For Nb4O5 (P4_2/nmc), the share of O replaced by N giving a distance to the site's neighbours of 2.1934 Å within 0.0040 Å is searched for, using HSE06 as implemented in the unnamed code. The settings considered here are restricted to 0, 2.5, 5 and 10 %.

A first calculation at 2.5 % gives 2.1240 Å.
This value is too low, and a single run does not show in which direction to proceed, so a second run is made at 0 %. It gives 2.1943 Å.
With this value, the target of 2.1934 Å is met within the tolerance, so the search was ended after two runs.